**Matching a target formation energy within a set of crystals that contain aluminium**

Using UPET with PET-OMAD-S, we go through 10 crystals that contain aluminium, one at a time, to find a formation energy of -0.60 eV/atom within 0.03 eV/atom. Earlier work has given us the mean nearest-neighbour distance for all candidates, shown in the following table.

```
candidate   structure  mean nearest-neighbour distance (Å)
Al2In4PN5          Cm                               2.0687
ZnAl2Te4        P-42m                               2.6418
AlGa3InSb5        R3m                               2.6661
Mg4AlInB12       Immm                               1.9981
AlIn2Sb3         P3m1                               2.7395
AlCdPS            R3m                               2.3643
Al2InN3         I-4m2                               1.9478
Al7BN8           P3m1                               1.8254
Al3B3P2N4          Cm                               1.6451
AlGa5PN5         P3m1                               1.9654
```

In earlier results for crystals that contain aluminium, mean nearest-neighbour distance and formation energy mostly rise together: a larger mean nearest-neighbour distance tends to mean a higher formation energy.

We start with AlIn2Sb3, whose formation energy comes out as -0.08 eV/atom.

With the result above the target, the next choice is AlCdPS, which has a smaller mean nearest-neighbour distance of 2.3643 Å. Its result is -0.62 eV/atom.

This crystal is the one we were looking for, and the search stops here.